Which of 11 crystals that contain aluminium has a longitudinal speed of sound of 6.483 km/s, within 0.100 km/s? Candidates are calculated one after another with PET-MAD-S 1.6 in UPET 0.3.1.

For each candidate, the known mean atomic mass is given in the following table.

| candidate | structure | mean atomic mass (u) |
|---|---|---|
| Al3Ga2InSb4P2 | C2 | 73.7 |
| Al5In3Sb8 | P3m1 | 90.8 |
| Al7Sb6As | R3m | 71.0 |
| AlIn2Sb2N | C2/m | 85.7 |
| ZnAlInTe2S2 | C2 | 75.2 |
| AlIn2As2P | I-4m2 | 72.9 |
| AlWCN | P3m1 | 59.2 |
| MgAl | R-3m | 25.6 |
| Sc2AlInN4 | Pmmm | 36.0 |
| Al2In8SbAs3P6 | Pm | 75.2 |
| InAlN2 | R3m | 42.5 |

Among crystals that contain aluminium, a higher mean atomic mass has mostly been found together with a lower longitudinal speed of sound in earlier calculations, and the search is guided accordingly.

The search starts with ZnAlInTe2S2, for which 3.824 km/s is obtained.

Too low. A lower mean atomic mass is chosen next, that of InAlN2 (42.5 u), which yields 7.147 km/s.

Since the value is too high, Al7Sb6As is calculated next for its higher mean atomic mass of 71.0 u. The result is 4.676 km/s.

This is too low, so a crystal with a lower mean atomic mass is taken next: AlWCN, with 59.2 u. It gives 6.465 km/s.

The search among the crystals ends here, since this one fulfils the condition.